## Search over pressure for a target maximum zone-centre phonon frequency without LO shift of ZnPt (P4/mmm)

I wanted to find the pressure at which ZnPt (P4/mmm) had a maximum zone-centre phonon frequency without LO shift of 225.7 cm⁻¹, to within 1.0 cm⁻¹, and ran PBEsol calculations in GPAW to find it. Only the settings 0, 2.5, 5 and 7.5 GPa were available for runs, so I could not check anything in between.

At 0 GPa, the first result was 207.2 cm⁻¹. The result from the first run, made at an end setting, was too low. Because no setting existed past that end, the search could only continue in one direction, and 5 GPa gave 220.3 cm⁻¹. A straight line through the last two runs reached the target at about 7.1 GPa. The nearest available setting was 7.5 GPa, which gave 226.3 cm⁻¹. With that run inside the tolerance, the search was complete after three runs.